This memo tracks a search over 9 films that contain arsenic. Target electron affinity: 3.91 eV, within 0.01 eV. Runs use PBE+D3 in CP2K 2026.2, one crystal at a time. Before these calculations, the structures were relaxed with PBE.

From earlier calculations, the band gap of every candidate is known. It is listed below.

```
candidate         crystal structure                     film  band gap (eV)
AlGa3Bi2As2(010)                 Cm                   10.8 Å            0.4
GaAlAs2(11-20)                  R3m                    8.1 Å            1.1
Ga2AsP(11-20)                   R3m                    6.0 Å            0.4
ZnAs(001)                      Pbca                    7.6 Å            0.9
CaCd2As2(11-20)               P-3m1                    6.7 Å            0.2
Al2Ga2InAs5(010)                 Cm                    8.2 Å            1.2
GaIn4As3P2(100)                Imm2                    4.2 Å            1.3
AlGaInAs3(010)                    –  10 Å, As at the surface            0.8
GaAs(10-10)                wurtzite                   14.1 Å            0.7
```

In earlier results for films that contain arsenic, band gap and electron affinity mostly move in opposite directions. A larger band gap points to a smaller electron affinity. The next candidate is picked on that basis.

1. Run 1 is AlGa3Bi2As2(010). The electron affinity comes out at 4.07 eV.
2. The result is above target. We move to a larger band gap and pick GaAs(10-10) (0.7 eV). Result: 4.24 eV.
3. The run on GaAs(10-10) did not follow the band gap trend. The result moved away from the target. The search goes on. To lower the result, Al2Ga2InAs5(010) is chosen, whose band gap is larger (1.2 eV). Its value is 3.95 eV.
4. Linear estimate from the last two results: band gap near 1.3 eV. Closest remaining candidate: GaIn4As3P2(100), at 1.3 eV. Result: 3.91 eV.

This is the crystal that was looked for. The search ends after four runs.